**Search over biaxial strain in the (0001) plane for a wanted strain normal to the plane of VPtSe3S (P3m1)**

What biaxial strain in the (0001) plane brings the strain normal to the plane of VPtSe3S (P3m1) to -0.77 %, within 0.20 %? This was settled by calculations with PBE+D3(BJ), using GPAW 26.7.0. Only -1.6, -0.8, +0.8 and +1.6 % are available as settings for these runs.

The first run, at -0.8 %, gave 1.03 %. It is known that a crystal that is stretched in a plane usually gets thinner across it. With the current value too high, the search was therefore moved to +1.6 %, where -1.71 % was found.

The last two runs, joined by a straight line, reach the target at about +0.78 %. The run at +0.8 %, the nearest available setting, gave -0.89 %. With this result the target of -0.77 % is reached within the tolerance, and the search was ended after three runs.